**Finding the pressure that gives MgAl2O4 (spinel) the wanted minimum direct gap**

Let's find which pressure brings the minimum direct gap of MgAl2O4 (spinel) to 5.39 eV, within 0.01 eV. The calculations use WC in SIESTA 5.4.2. Before these calculations, the crystal structures had already been relaxed with PBEsol. Runs exist for 0, 1.5, 3 and 4.5 GPa. Those are the only settings we can pick from.

At 1.5 GPa, the first calculation comes out at 5.31 eV. That's under the target, and a single run doesn't show the direction. So we try 0 GPa, and that gives 5.24 eV. A straight line through the last two results hits the target at roughly 3.2 GPa. The nearest setting to that is 3 GPa, which gives 5.39 eV. This result is within the tolerance, which ends the search.